This search goes through 12 crystals of space group P3m1, calculating the mean nearest-neighbour distance of each in turn with SCAN in VASP, until one reaches 2.43 Å within 0.02 Å. Known values of mean atomic mass for the candidates are as follows.

| candidate | mean atomic mass (u) |
|---|---|
| Hf3Al2W3C4 | 99.08 |
| Ge2Pb5C3 | 121.73 |
| Si2Sn | 58.29 |
| ZrWC | 95.69 |
| MgGeAs2 | 61.69 |
| GaInSb2 | 107.02 |
| Al3SbAs2 | 58.76 |
| AgRhRu2 | 103.23 |
| Ga2BP3 | 40.53 |
| Si3GeSn2 | 65.72 |
| ZrWGe | 115.90 |
| ZrWSi | 101.05 |

Among crystals of space group P3m1, earlier results show that a higher mean atomic mass mostly goes with a larger mean nearest-neighbour distance, and the choice follows this.

The first candidate is AgRhRu2, and its mean nearest-neighbour distance comes out as 2.59 Å.

That is too high, so a crystal with a lower mean atomic mass is next: Si3GeSn2, whose mean atomic mass is 65.72 u. It gives 2.48 Å.

From the last two results, a straight line points to a mean atomic mass near 48.67 u. Running Ga2BP3, at 40.53 u, gives 2.16 Å.

Linear estimate: a mean atomic mass near 61.78 u. The closest remaining candidate is MgGeAs2 at 61.69 u, which yields 2.44 Å.

This crystal is the one sought, matching 2.43 Å. The search ends after four runs.